Finding the strain along [100] under uniaxial stress at which FeCoB2 (I-4m2) reaches a target transverse strain

This section seeks the strain along [100] under uniaxial stress that brings the transverse strain of FeCoB2 (I-4m2) to 0.329 %, within 0.030 %. The calculations are done with PBEsol in VASP. Only the settings -1, -0.5, +0.5 and +1 % were available for the runs.

Starting at +0.5 %, the calculation gives -0.155 %. It is known that a crystal that is stretched in one direction usually shrinks across it. With the present value too low, the next run therefore uses -1 %, which yields 0.318 %. This is within the tolerance, so the search ends here.